Among 12 crystals of space group C2/m that contain ruthenium, I looked for one with a net spin moment per atom of 0.80 μB, within 0.03 μB, calculating the net spin moment per atom with PBEsol in GPAW for one candidate at a time.

The following table gives the density of states near the Fermi level of the candidates, taken from earlier calculations.

```
candidate  DOS within 0.2 eV of the Fermi level (states/eV per atom)
Co2Ru                                                          1.212
Co2Rh3Ru                                                       1.449
Sr2HfRuO6                                                      0.268
AlRuSb2O6                                                      0.343
Ni2Cu2Ru                                                       1.133
Co5Ru                                                          1.496
AlRuBi2O6                                                      0.337
Sr2NbRuO6                                                      0.335
CoRuBi2O6                                                      0.541
HfRuPb2O6                                                      0.304
Sr2TaRuO6                                                      0.349
Ca2HfRuO6                                                      0.298
```

Earlier results for crystals of space group C2/m that contain ruthenium show that those with a higher density of states near the Fermi level mostly have a larger net spin moment per atom. I used this to guide the choice of candidates.

Starting with HfRuPb2O6, I obtained a net spin moment per atom of 0.20 μB. To bring the value up, the next crystal needed a higher density of states near the Fermi level. I took Ni2Cu2Ru, with 1.133 states/eV per atom, and the result was 0.37 μB. That is too low, so I took a crystal with a higher density of states near the Fermi level next: Co5Ru, with a density of states near the Fermi level of 1.496 states/eV per atom. It gave 1.29 μB. The last two results, taken on a straight line, point to a density of states near the Fermi level of about 1.303 states/eV per atom. With 1.212 states/eV per atom, Co2Ru comes nearest of the remaining candidates, and its result was 0.81 μB. This is the crystal sought. The search took four runs in total.